Out of 9 films that contain magnesium we seek one whose minimum direct gap is 4.163 eV to within 0.100 eV, computing the minimum direct gap for one candidate at a time with HSE06 in the unnamed plane-wave code.

Earlier calculations give the mean nearest-neighbour distance for every candidate, as the following table shows.

\begin{tabular}{lrrr}
\hline
candidate & crystal structure & film & mean nearest-neighbour distance (Å) \\
\hline
MgNiO3(0001) & R-3 & 13.5 Å & 1.8630 \\
MgGeO3(10-11) & R-3 & 8.2 Å & 1.8435 \\
MgZn2P2(11-20) & P-3m1 & 5.9 Å & 2.4456 \\
Sr2MgSb2(100) & Cmc2\_1 & 9.5 Å & 2.9840 \\
Mg2ZnCdSe4(100) & I-42m & 8.9 Å & 2.4426 \\
Mg2CdSeS2(010) & Cmc2\_1 & 10.7 Å & 2.4372 \\
MgTiO3(11-20) & R3c & 10.1 Å & 1.8680 \\
MgHgTe2(110) & I-42d & 13.7 Å & 2.7726 \\
Mg2ZnCd2S5(100) & Imm2 & 8.0 Å & 2.3952 \\
\hline
\end{tabular}

Among films that contain magnesium, a larger mean nearest-neighbour distance has mostly gone together with a smaller minimum direct gap in earlier results. The search uses this as a guide.

The first run is for MgZn2P2(11-20) and gives 1.325 eV.

The value is too low. We move to a smaller mean nearest-neighbour distance and take MgNiO3(0001) (1.8630 Å), which gives 2.789 eV.

The value is too low, so the search turns to a smaller mean nearest-neighbour distance: MgGeO3(10-11), at 1.8435 Å, gives 4.176 eV.

The deviation is within the tolerance. The crystal sought has therefore been found after three runs.